The aim is to find which of 12 crystals of space group P-3m1 has a shear modulus of 45.7 GPa, to within 4.0 GPa. The shear modulus is calculated for one candidate at a time with PET-MAD-S 1.6 in UPET 0.3.1. Each candidate's mean nearest-neighbour distance is already known from earlier work and is given in the table below.

```
candidate,mean nearest-neighbour distance (Å)
Ca3LaSn2,3.2662
YIn2N3,2.3570
Sc2AlRu3,2.6545
ScAl2Ru3,2.6184
NaLiV2O4,2.0357
NbAl2Ru3,2.6097
Hf2TiSi3,2.5946
Al2CdCu,2.5035
GeSn,2.6412
Ba3HfSn2O9,2.2403
Cu3AuSn4,2.6191
MgAl2AgAu2,2.7030
```

For crystals of space group P-3m1, previous results suggest that the shear modulus is mostly lower when the mean nearest-neighbour distance is larger, and the candidates are chosen with this in mind.

First, MgAl2AgAu2 is calculated: 32.6 GPa. Too low, so Hf2TiSi3 is chosen next for its smaller mean nearest-neighbour distance of 2.5946 Å. Its result is 47.1 GPa. With this result the crystal sought has been found, and the search ends.